Finding the biaxial strain in the (001) plane that gives NaNb4O5F (P4/mmm) the desired in-plane stress

At which biaxial strain in the (001) plane does the in-plane stress of NaNb4O5F (P4/mmm) come to -12.08 GPa, within 1.00 GPa? The question was answered with PBEsol calculations carried out in VASP 6.6.1. Runs are available at -2, -1, +1 and +2 % and at no other settings, which means the setting in question can only be one of these.

Starting at -1 %, the calculation gives -5.47 GPa.

It is known that more stretching needs more tensile stress. With the current value too high, this pointed the search toward -2 %, and the run there gave -11.59 GPa. This lies within the tolerance, so the search ends here after two runs.